We are looking for a crystal among 13 crystals that contain arsenic whose volume per atom is 29.605 Å³, give or take 0.700 Å³. Each candidate is calculated separately with CHGNet 0.3.0 in the chgnet package.

The table below lists the mean atomic mass of each candidate, which is already known.

| candidate | structure | mean atomic mass (u) |
|---|---|---|
| Ga2AsN | R3m | 57.09 |
| FeAs | Pnma | 65.38 |
| SrIn2As2 | P6_3/mmc | 93.42 |
| SrCu2As2 | P-3m1 | 72.91 |
| CdSiAs2 | I-42d | 72.58 |
| GaAl3As4 | Amm2 | 56.29 |
| AlAs | rock salt | 50.95 |
| Ba2NaLiAs2 | P-62m | 75.74 |
| Ga5SbAs4 | Imm2 | 77.01 |
| Cu2As2O7 | C2/m | 35.36 |
| K5AuAs2 | P6_3/mmc | 67.79 |
| Ga5Sb3As2 | R3m | 86.37 |
| LuAl2InAs4 | P4/mmm | 80.43 |

We can use a trend from earlier results here. For crystals that contain arsenic, those with a higher mean atomic mass mostly also have a larger volume per atom.

First we calculate Cu2As2O7 and get 13.237 Å³. Too low. We pick Ba2NaLiAs2, whose mean atomic mass is higher at 75.74 u, and obtain 29.133 Å³. Ba2NaLiAs2 meets the target with 29.133 Å³, after two runs.